The task is to find the biaxial strain in the (0001) plane at which HgTe (P3_221) has a minimum direct gap of 1.110 eV, to within 0.006 eV. Calculations with r2SCAN, run in the unnamed code, are used for this. The admissible settings are -0.5, 0, +0.5 and +1 %, and no values between them are computed.

We begin at 0 %, which yields 1.129 eV. This is too high. One run does not show which direction to take, so a second run is made at -0.5 %, giving 1.099 eV. Results for the neighbouring settings -0.5 % and 0 % enclose the target of 1.110 eV, but no available setting lies within the tolerance. The best result is that of -0.5 %: 1.099 eV. A linear estimate places the target at about -0.32 %.